Among 12 sheets that contain tungsten, an effective electron mass of 0.504 mₑ, within 0.010 mₑ, is sought. Each candidate is calculated in turn with PBE+D3(BJ) in VASP. For each candidate, the band gap from earlier calculations is:

```
candidate          form  band gap (eV)
W3MoTeS7   single layer          1.706
W3MoS8     single layer          1.831
Cu2WS4         2 layers          1.532
WMo3S8     single layer          1.791
W4S3O5     single layer          1.451
W4Se7S     single layer          1.629
WMoO4      single layer          1.164
W3MoSe2S6      2 layers          1.144
WMoS4      single layer          1.792
WMo2Se2S4  single layer          1.721
WPBr       single layer          0.392
WSe2           3 layers          1.096
```

Earlier results for sheets that contain tungsten show that a larger band gap mostly goes with a smaller effective electron mass. This guides the choice of candidates.

The first candidate is WPBr, with an effective electron mass of 1.402 mₑ. Too high. Next is a crystal with a larger band gap: WMo3S8, at 1.791 eV. It gives 0.470 mₑ. Following a linear estimate, the target should lie at a band gap of about 1.740 eV. No remaining crystal is closer to this than WMo2Se2S4, at 1.721 eV. Its result is 0.498 mₑ. That is close enough to the target, and this crystal is the one looked for.